At which share of K replaced by Rb does the lattice parameter c of K3Cr2AgO8 (P-3m1) reach 7.736 Å? We allow a tolerance of 0.010 Å and find the answer with PBE calculations in VASP 6.6.1. We cannot choose any setting we like here. The only ones we can run are 0, 33.3, 66.7 and 100 %.

As a starting point we choose 66.7 %, and the calculation gives 7.850 Å.

This is too high. From one run alone we cannot tell which way to move, so a second run is made at 0 %. It gives 7.665 Å.

If we draw a straight line through the last two results, it meets the target at roughly 26 %. We take the closest available setting, 33.3 %, and get 7.742 Å.

This is close enough to the target of 7.736 Å, so the search ends after three runs.

To keep track of the steps, all runs are collected here in the order they were carried out.

```
share replaced (%)  c (Å)
66.7                7.850
0                   7.665
33.3                7.742
```